The biaxial strain in the (0001) plane at which the density of SiC (R3m) comes to 3.039 g/cm³, within 0.020 g/cm³, is sought. Calculations were performed with PET-OMAD-S in UPET. No settings other than -3, -1.5, 0, +1.5 and +3 % were considered in the calculations.

The search is started at +1.5 %, where 3.133 g/cm³ is obtained. The next run used +3 %, which gave 3.051 g/cm³. This setting was chosen on the side indicated by physics, since stretching a crystal usually lowers its density and the preceding value was too high. The deviation from the target is within the tolerance. The search was therefore closed.